## Choosing from crystals of space group P4/mmm that contain selenium on the basis of maximum zone-centre phonon frequency without LO shift

Candidates are drawn from 14 crystals of space group P4/mmm that contain selenium, and for each in turn the maximum zone-centre phonon frequency without LO shift is calculated with PET-MAD-S 1.6 in UPET 0.3.1. The aim is a value of 92.1 cm⁻¹, within 10.0 cm⁻¹.

The known mean atomic masses of the candidates are as follows.

```
candidate     mean atomic mass (u)
LaYNi2Se6                    81.90
ZnSnSeS                      73.78
CdSnTeSe                    109.42
GeSnSeS                      75.59
Cd2Pb2TeSe2S                119.60
In2TeSe                     109.05
Li4PbSe2I2                   71.86
Na4SeS                       33.83
ZnSnTeSe                     97.67
Al2TeSe                      65.13
HgPbSe2                     141.43
GaInSe2                      85.62
Sn6TeSe2S3                   91.17
BaZrSeO2                     67.90
```

Among crystals of space group P4/mmm that contain selenium, a higher mean atomic mass has mostly gone with a lower maximum zone-centre phonon frequency without LO shift in earlier results, and the choice is guided by this. The first candidate is Na4SeS, with a maximum zone-centre phonon frequency without LO shift of 239.5 cm⁻¹. With the result above the target, ZnSnSeS follows, having a mean atomic mass of 73.78 u, which is higher. Its result is 125.0 cm⁻¹. Linear estimation from the last two results points to a mean atomic mass near 85.26 u. GaInSe2, whose mean atomic mass is 85.62 u, is the closest left, and it gives 156.8 cm⁻¹. With GaInSe2, the search moves away from the target despite the rule of thumb, indicating that more than the mean atomic mass matters. With the result above the target, ZnSnTeSe follows, having a mean atomic mass of 97.67 u, which is higher. Its result is 113.5 cm⁻¹. From the last two results, a linear estimate suggests a mean atomic mass of about 103.63 u. The remaining candidate nearest to this is In2TeSe (109.05 u), giving 97.9 cm⁻¹. This crystal meets the target within the tolerance and is the one sought, found after five runs.